Finding the pressure at which Rh (fcc) reaches a given lattice parameter a

The target is a lattice parameter a of 3.7833 Å for Rh (fcc), within 0.0020 Å, and the setting to find is the pressure. The runs used r2SCAN in the unnamed code. The setup allows runs at 0, 4, 8 and 12 GPa and at no other settings.

I started at 0 GPa, which gives 3.7997 Å.

The value so far is too high. Since pressure usually shortens the lattice parameters, the next run was 4 GPa, which gave 3.7824 Å. The target is met at 4 GPa, with 3.7824 Å, after two runs in total.